### Selecting one of the crystals that contain arsenic by minimum direct gap

I looked among 15 crystals that contain arsenic for a minimum direct gap of 1.792 eV, within 0.080 eV. The minimum direct gap was calculated for one candidate after another, with TPSS in VASP. The crystal structures come from an earlier relaxation with PBE. The mean atomic mass of each candidate is already known and is listed below.

```
candidate	structure	mean atomic mass (u)
AlIn4AsP4	Cm	69
Li3As	Fm-3m	24
Al2AsP	R3m	40
AlGa5As6	Cm	69
B5Sb3As2	R3m	57
Al3Ga2SbAs4	R3m	64
Al2GaAs2P	Imm2	51
Al2In2SbAs2P	Pmm2	73
Al2Ga2InAs5	Imm2	68
AlIn3As2P2	R3m	73
Al5Sb3As2	R3m	65
Al5SbAs3P	Imm2	51
Ca3Zn6BiAs3P2	P31m	67
AlIn2As3	P3m1	80
Al2InAs2P	Imm2	58
```

For crystals that contain arsenic, earlier results indicate that a higher mean atomic mass mostly goes with a smaller value of minimum direct gap, and I chose the candidates with this in mind. The first candidate is Al2In2SbAs2P, and its minimum direct gap comes out as 0.579 eV. The result lies below the target, so the next candidate was Al2GaAs2P, with a lower mean atomic mass of 51 u. Its result is 1.756 eV. So this is the crystal that the search was meant to find, reached after two runs.